**Finding the strain along [0001] under uniaxial stress at which Ta3FeS6 (P6_322) reaches a set mean nearest-neighbour distance**

I want the strain along [0001] under uniaxial stress that brings the mean nearest-neighbour distance of Ta3FeS6 (P6_322) to 2.3580 Å, within 0.0005 Å, and I find it through PET-OMat-S calculations in UPET. In this workflow I am limited to the settings -1.5, -1, -0.5 and 0 %.

Starting at 0 %, I get 2.3610 Å.
The value so far is too high. Since stretching a crystal usually moves its atoms apart, I moved to −0.5 %, which gave 2.3582 Å.
This result is close enough to the target of 2.3580 Å, and I end the search after two runs.